This search looks for the share of Te replaced by Se that brings the lattice parameter a of GaHgSbTe (R3m) to 4.438 Å. A deviation of up to 0.001 Å is accepted. All runs use MACE-MPA-0+D3(BJ) in MACE 0.3.16. Runs were possible only at the settings 0, 6.25, 12.5 and 25 %.

The starting point is 6.25 %. It gives 4.458 Å.

The value is too high. A single run cannot show the trend, so we also run at 25 %. That gives 4.438 Å.

The tolerance is met, and the search stops after two runs.